Finding the biaxial strain in the (0001) plane that gives B5As2P3 (R3m) a chosen volume per atom

Here we look for the biaxial strain in the (0001) plane at which the volume per atom of B5As2P3 (R3m) equals 12.67 Å³, within 0.03 Å³, based on r2SCAN calculations in VASP. Runs are available only at the following settings: 0, +1, +2 and +3 %.

A first run at 0 % yields 12.46 Å³.

The value so far is too low. Since stretching a crystal usually gives it more volume, the next setting to try is +1 %, and it gives 12.68 Å³.

This is close enough to 12.67 Å³, so no further runs are needed.

To hit 12.67 Å³ exactly, interpolation between the runs gives a setting of about +0.95 %.